The mean nearest-neighbour distance of SnC (P6_3mc) depends on the strain along [11-20] under uniaxial stress. Target: 2.1754 Å, tolerance 0.0004 Å. Each run is a PBEsol calculation in GPAW 26.7.0. Results can be obtained only for -1.6, -0.8, 0, +0.8 and +1.6 %.

We begin at −0.8 % and get 2.1691 Å. It is known that stretching a crystal usually moves its atoms apart. The value is too low, so +0.8 % is the next setting. It gives 2.1756 Å. That meets the target of 2.1754 Å within the tolerance. No further runs are needed.